# Which of the crystals that contain iron reaches a chosen net spin moment per atom

Among 9 crystals that contain iron, we seek a net spin moment per atom of 1.063 μB, allowing a deviation of 0.040 μB. Calculations with revTPSS in VASP proceed one candidate at a time. We take the crystal structures from relaxations carried out beforehand with PBEsol.

Previous calculations provide the density of states near the Fermi level of all candidates, and the following table summarizes them.

| candidate | structure | DOS within 0.2 eV of the Fermi level (states/eV per atom) |
|---|---|---|
| Fe3Ag3Se4 | Cm | 0.69 |
| BaHfFe2O6 | R32 | 0.48 |
| FeCo3 | R-3m | 0.90 |
| Mn3Fe3Sn2 | P-6m2 | 0.76 |
| Fe2Si | P6_3/mmc | 0.85 |
| ScFeO3 | R3m | 0.53 |
| Li2FeO2 | P-3m1 | 0.29 |
| Fe3Ge | P6_3/mmc | 0.55 |
| Fe2NiRu2 | I4mm | 1.18 |

Among crystals that contain iron, a higher density of states near the Fermi level mostly goes with a larger net spin moment per atom, as earlier results show. The search uses this relation to choose its candidates.

We take FeCo3 first and obtain a net spin moment per atom of 1.869 μB. This result is too high, so we turn to a crystal with a lower density of states near the Fermi level: BaHfFe2O6, whose density of states near the Fermi level is 0.48 states/eV per atom. It gives 0.626 μB. Drawing a straight line through the two latest results, we expect the target at a density of states near the Fermi level of roughly 0.63 states/eV per atom. Fe3Ag3Se4, with 0.69 states/eV per atom, lies nearest among the rest. It yields 1.048 μB. This crystal matches the target 1.063 μB and ends the search after three runs.